### Finding a crystal with a chosen net spin moment per atom among crystals of space group F-43m

Which of 9 crystals of space group F-43m has a net spin moment per atom of 0.297 μB, within 0.040 μB? To find out, I calculated the net spin moment per atom for one candidate at a time. I used PBEsol in the unnamed plane-wave code.

For each candidate, the mean nearest-neighbour distance is already known from earlier work. The table shows these values.

```json
[
  {"candidate": "KEuHfNbO6", "mean nearest-neighbour distance (Å)": 2.17},
  {"candidate": "LaTbCo4", "mean nearest-neighbour distance (Å)": 2.63},
  {"candidate": "InAgPdRe", "mean nearest-neighbour distance (Å)": 2.78},
  {"candidate": "NaEuHfWO6", "mean nearest-neighbour distance (Å)": 2.13},
  {"candidate": "LiEuHfWO6", "mean nearest-neighbour distance (Å)": 2.12},
  {"candidate": "BaCaInRuO6", "mean nearest-neighbour distance (Å)": 2.13},
  {"candidate": "ZnCdNi4O8", "mean nearest-neighbour distance (Å)": 1.95},
  {"candidate": "KEuHfWO6", "mean nearest-neighbour distance (Å)": 2.14},
  {"candidate": "Fe2RuSn", "mean nearest-neighbour distance (Å)": 2.62}
]
```

We use a trend to guide the search. For crystals of space group F-43m, earlier results link a larger mean nearest-neighbour distance to a larger net spin moment per atom in most cases.

1. The search begins with Fe2RuSn. Its net spin moment per atom is 1.286 μB.
2. This result is too high. So the next candidate should have a smaller mean nearest-neighbour distance. I chose ZnCdNi4O8, with a mean nearest-neighbour distance of 1.95 Å. It gives 0.283 μB.

This crystal meets the target. No further candidates need to be checked.